For PdTe (NiAs type), the basal-plane Drude plasma energy depends on the biaxial strain in the (0001) plane. We look for the setting that gives 5.28 eV, within 0.02 eV, using r2SCAN in the unnamed code. Not every setting can be computed. The runs are limited to -1.5, -0.75, 0, +0.75 and +1.5 %.

We start at −0.75 %. The result is 4.98 eV.

The result is too low, but one point alone does not show the direction. A second run at +0.75 % gives 5.15 eV.

A straight line through the last two runs reaches the target at about +1.90 %. The nearest available setting is +1.5 %, which gives 5.29 eV.

That value is near enough to the target, so we stop after three runs.